The task was to find which of 12 crystals of space group P-6m2 had a mean nearest-neighbour distance of 3.027 Å, within 0.040 Å. The mean nearest-neighbour distance was calculated with PBE in VASP for one candidate at a time.

The table below gives the mean atomic mass of every candidate, which was known before the search.

| candidate | mean atomic mass (u) |
|---|---|
| HfNb2VN4 | 58.91 |
| SrAlGe | 62.41 |
| InAg4Ge | 103.16 |
| KYCr2O6 | 32.80 |
| Ni5CuRu | 65.44 |
| In2AgSn2Sb | 116.11 |
| HfMo2N3 | 68.74 |
| Sr2Ag2BiAs | 112.48 |
| RuMoN2 | 56.26 |
| Cd3Sn3B2C2 | 73.90 |
| Mn2CdSb | 86.01 |
| GaAlN2 | 31.18 |

Earlier results showed a trend for crystals of space group P-6m2: those with a higher mean atomic mass mostly had a larger mean nearest-neighbour distance. This guided which candidate was tried.

The first candidate was SrAlGe, with a calculated mean nearest-neighbour distance of 2.817 Å. To bring the value up, a candidate with a higher mean atomic mass was needed. The choice was Cd3Sn3B2C2, at 73.90 u, and its result was 2.340 Å. The result for Cd3Sn3B2C2 moved away from the target, against the rule of thumb, which showed that the mean atomic mass was not all that mattered. The search continued. Because the result was too low, the search turned to a higher mean atomic mass. In2AgSn2Sb, with a mean atomic mass of 116.11 u, gave 3.055 Å. This identified the crystal that had been sought, so no more candidates were checked.